# Finding the thickness of a film with (11-20) faces that gives Cd2SeS (P3m1) a set electron affinity

The electron affinity of Cd2SeS (P3m1) depends on the thickness of a film with (11-20) faces. We look for the setting that gives 4.27 eV, within 0.03 eV. Each run uses PBE in VASP. The crystal structures come from an earlier relaxation with PBEsol. We can run the calculation only at 4.2, 6.3, 8.4 and 10.5 Å.

The first run, at 4.2 Å, gives 3.69 eV. With the first run placed at the extreme end of the range and its result too low, the search could only move in one direction. 6.3 Å was therefore tried next, giving 3.99 eV. The direction is right, the step too short. At 8.4 Å the result is 4.17 eV. The value moves toward the target but stops short. We push on to 10.5 Å. This gives 4.26 eV. The result is within the tolerance, so no further run is needed.